To find the biaxial strain in the (11-20) plane at which AlGaInP3 (P3m1) had a mean nearest-neighbour distance of 2.401 Å, within 0.002 Å, a series of PET-OMAD-S calculations was run in UPET. The calculations were restricted to the settings 0, +0.75, +1.5 and +2.25 %, and no other values were accessible.

A first run was made at 0 % and gave 2.386 Å.
Because stretching a crystal usually moves its atoms apart, and the value obtained so far was too low, the appropriate next setting was +1.5 %. It gave 2.405 Å.
Because the target was enclosed by the results at 0 % and +1.5 %, the next run was made in between, at +0.75 %, giving 2.395 Å.
Although the target of 2.401 Å fell between the results for the neighbouring settings +0.75 % and +1.5 %, both missed it by more than the tolerance. The best of them was +1.5 %, which gave 2.405 Å. A linear estimate put the target at about +1.20 %.

The table below collects every run from this section, in the order in which they were performed.

| strain (%) | mean nearest-neighbour distance (Å) |
|---|---|
| 0 | 2.386 |
| 1.5 | 2.405 |
| 0.75 | 2.395 |